**Matching a set effective hole mass across crystals of three elements**

Candidates are calculated one after another until one has an effective hole mass of 0.23 mₑ, within 0.02 mₑ. The pool holds 9 crystals of three elements. The method is mBJ in VASP. The structures used here come from an earlier relaxation with r2SCAN.

Each candidate has a minimum direct gap from earlier calculations. These values are collected in the table.

| candidate | structure | minimum direct gap (eV) |
|---|---|---|
| In4As3P | I-42m | 0.8 |
| LaTlSe2 | R-3m | 2.1 |
| LaNbO4 | Cmmm | 3.3 |
| Ga5BN6 | R3 | 3.4 |
| Cd4Te3Se | Cm | 1.6 |
| CdGeAs2 | I-42d | 0.6 |
| AlGa7N8 | Cm | 3.3 |
| Si7SnC8 | F-43m | 2.2 |
| Sc5InN6 | Cm | 2.8 |

For crystals of three elements, the minimum direct gap and the effective hole mass tend to rise together. A larger minimum direct gap usually means a larger effective hole mass. The search uses this pattern.

The first candidate is Ga5BN6. Its effective hole mass comes out as 0.64 mₑ. The value is too high. The search moves to a smaller minimum direct gap. For Si7SnC8, with 2.2 eV, the result is 0.57 mₑ. The target is lower. Hence Cd4Te3Se is tried, whose minimum direct gap is smaller at 1.6 eV. Its value is 0.38 mₑ. The linear estimate from the last two results is a minimum direct gap of roughly 1.1 eV. In4As3P, with 0.8 eV, is the closest of those left, and its result is 0.14 mₑ. No match was found. For the wanted crystal, the minimum direct gap should lie between 0.8 eV and 1.6 eV. This follows from the results so far and from the rule that guided the search. No candidate left untried falls between these values. The result nearest to this range was that of In4As3P, at 0.14 mₑ.